**Reaching a target volume per atom in LiNb2AgO6 (R32) by varying the strain along [0001] under uniaxial stress**

The task is to find the strain along [0001] under uniaxial stress that brings the volume per atom of LiNb2AgO6 (R32) to 11.855 Å³, within 0.006 Å³. Each run is a PBE calculation in SIESTA 5.4.2. Runs are available only at -1, 0, +1 and +2 %.

The starting point is +1 %. There the value is 11.819 Å³.

At this point the value is too low. A known fact helps here: stretching a crystal usually gives it more volume. It points the search toward +2 %. The value for +2 % is 11.859 Å³.

The target was 11.855 Å³. This result lies within the tolerance, so we stop after two runs.